**Band gap as a selection criterion for crystals that contain aluminium**

From a set of 14 crystals that contain aluminium, a crystal with a band gap of 4.0 eV is sought, with a tolerance of 0.1 eV. The band gap is computed for one candidate at a time using LDA in Quantum ESPRESSO. The crystal structures used in these calculations had previously been relaxed with PBEsol.

The known values of mean atomic mass for the candidates are given below.

| candidate | structure | mean atomic mass (u) |
|---|---|---|
| AlCo2Pt | I4/mmm | 84.98 |
| ScAl2InN4 | P3m1 | 33.72 |
| Al3NiPt | P3m1 | 66.94 |
| Al4GaP5 | R3m | 33.25 |
| AlGaInP3 | P3m1 | 50.74 |
| AlGa2InP4 | Amm2 | 50.64 |
| AlBN2 | Pmn2_1 | 16.45 |
| AlGaCu2Se4 | I-4 | 67.46 |
| Al3BAs2P2 | P3m1 | 37.94 |
| AlIn2SbP2 | Imm2 | 73.39 |
| Al5CuAg4 | P-6m2 | 62.99 |
| Al8Co3Cu3Pt2 | Pmm2 | 60.84 |
| TaCr2AlSe6 | R3 | 78.58 |
| GaAlN2 | P3m1 | 31.18 |

In earlier results for crystals that contain aluminium, those with a higher mean atomic mass have mostly shown a smaller band gap. The search makes use of this relation when selecting candidates.

Starting with Al8Co3Cu3Pt2, the result obtained is 0.0 eV.

The value lies below the target. The search therefore moves to AlBN2, whose mean atomic mass of 16.45 u is lower, and obtains 4.0 eV.

This crystal meets the criterion, and no further candidates need to be examined.